# Searching among crystals that contain zinc for a given effective hole mass

We are given 13 crystals that contain zinc and wish to find one whose effective hole mass lies within 0.1 mₑ of 2.5 mₑ. The effective hole mass is computed for a single candidate at a time, with PBEsol in VASP. The table below gives the band gap of each candidate, taken from earlier calculations.

```
candidate       structure  band gap (eV)
Mg2ZnCd3Te2Se4         Cm            0.8
Mg2ZnAl2Si3N8          Pm            2.1
KZnP                P-6m2            0.8
ZnCdHgS3             Imm2            0.6
HfZn4SnO8            P2/m            1.6
Na4Zn4SiSe2C         I4mm            0.9
MgZn2O3                R3            1.4
Zn3Sn2O5             Imm2            1.5
MgZnTe2            P6_3mc            1.3
CaZnW2O8               P2            3.2
Zn3CdTe4             P3m1            0.9
Sc2Zn3O6              R3m            2.0
MgZn7Cd2Te10           Pm            1.0
```

We are guided by earlier results for crystals that contain zinc: within this group, a larger band gap mostly goes with a larger effective hole mass. We begin with MgZn2O3, and its effective hole mass is found to be 0.7 mₑ. That is too low, so we turn to a crystal with a larger band gap: CaZnW2O8, whose band gap is 3.2 eV. It gives 2.5 mₑ. With this result we have found the crystal sought, and the search ends.